**ScGaIn2O6 (R3): the biaxial strain in the (0001) plane that gives the wanted density**

For ScGaIn2O6 (R3), the biaxial strain in the (0001) plane giving a density of 5.97 g/cm³ (within 0.02 g/cm³) is determined by a series of MACE-MPA-0 runs in MACE. No settings other than -3, -1.5, 0, +1.5 and +3 % were considered in the runs.

The first calculation, at −3 %, results in 6.29 g/cm³. The result is too high, and stretching a crystal usually lowers its density. The next setting is therefore 0 %, for which 6.08 g/cm³ is obtained.

A linear estimate from the last two runs places the target at about +1.6 %, so the nearest available setting, +1.5 %, is used. It gives 5.98 g/cm³. This is within the tolerance, and the search is ended.

Each run described above is listed in the table, in order of execution.

```
strain (%)  density (g/cm³)
−3                     6.29
0                      6.08
1.5                    5.98
```